Using PBEsol in VASP, I looked for the pressure at which the mean nearest-neighbour distance of Ni3Ag2SbO8 (R-3m) equals 1.952 Å to within 0.003 Å. The settings available to me were limited to 0, 4, 8 and 12 GPa.

My first run, at 0 GPa, gives 1.991 Å. So far the value was too high. It is well established that pressure usually brings the atoms closer together, so the next setting to try was 4 GPa, and it gave 1.975 Å. Drawing a straight line through the last two results, I expect the target near 9.8 GPa. I ran the closest available setting, 8 GPa, and got 1.960 Å. The linear estimate from the last two runs is about 10.1 GPa. The nearest setting I can use is 12 GPa, which gives 1.947 Å. So the target of 1.952 Å cannot be hit with the settings on offer. It lies between the results for the neighbours 8 GPa and 12 GPa, neither within the tolerance. The best of the two is 12 GPa, with 1.947 Å. If the value changed in a straight line between them, it would reach the target at about 10.5 GPa.

The table below lists every run I have just described, in the order in which I carried them out.

| pressure (GPa) | mean nearest-neighbour distance (Å) |
|---|---|
| 0 | 1.991 |
| 4 | 1.975 |
| 8 | 1.960 |
| 12 | 1.947 |